The aim is a volume per atom of 11.747 Å³ for AlCo (CsCl type), within 0.008 Å³, and the strain along [001] under uniaxial stress needed for it is determined by calculation (MEAM, LAMMPS 22 Jul 2025). Calculations can be carried out only at the following settings: 0, +0.75, +1.5 and +2.25 %.

A first run was made at +2.25 %, giving 11.805 Å³. Because stretching a crystal usually gives it more volume, a value that is too high indicates on which side the next setting should lie. The run is therefore made with +1.5 %. It gives 11.763 Å³. The direction of the last step was correct, but it did not go far enough. At 0 %, further on, 11.685 Å³ was obtained. The target lies between the results at 0 % and +1.5 %, so +0.75 % was tried next. It gave 11.723 Å³. With +1.5 %, the closest result of 11.763 Å³ is obtained, but it is not within the tolerance. The target of 11.747 Å³ is enclosed by the results for the neighbouring settings +0.75 % and +1.5 %. If a straight line is drawn between these two results, the target is reached at about +1.20 %.

All completed runs are given in the following table, listed in the order in which they were made.

\begin{tabular}{lr}
\hline
strain (\%) & volume per atom (Å³) \\
\hline
2.25 & 11.805 \\
1.5 & 11.763 \\
0 & 11.685 \\
0.75 & 11.723 \\
\hline
\end{tabular}